The task is to determine at which biaxial strain in the (10-10) plane the density of Si (P6_3/mmc) comes to 2.225 g/cm³ within 0.010 g/cm³. Each run is a PBE calculation in GPAW 26.7.0. Runs are available only at -3, -1.5, 0, +1.5 and +3 %, and no intermediate settings may be used.

We begin at 0 % and obtain 2.275 g/cm³.

At this stage the value is too high. It is known that stretching a crystal usually lowers its density, and so the setting +1.5 % should bring the value closer to the target. The run gives 2.223 g/cm³.

The result lies within the tolerance, and the search for 2.225 g/cm³ is complete after two runs.